The question here is which share of Ga replaced by Al brings the formation energy of Ga8Te3Se3S2 (Pm) to -0.513 eV/atom, with a tolerance of 0.008 eV/atom. The runs were done with PBE+D3(BJ) in GPAW 26.7.0. Runs are possible only at the following settings: 0, 25, 62.5, 87.5 and 100 %.

We start at 62.5 % and obtain -0.536 eV/atom. Too low so far, and with one point the direction is unknown. The run at 25 % gives -0.495 eV/atom. The target of -0.513 eV/atom lies between the results for 25 % and 62.5 %, which are neighbours among the available settings. Neither is within the tolerance, so the search ends without a match. 25 % comes closest, at -0.495 eV/atom, and linear interpolation puts the target near 41 %.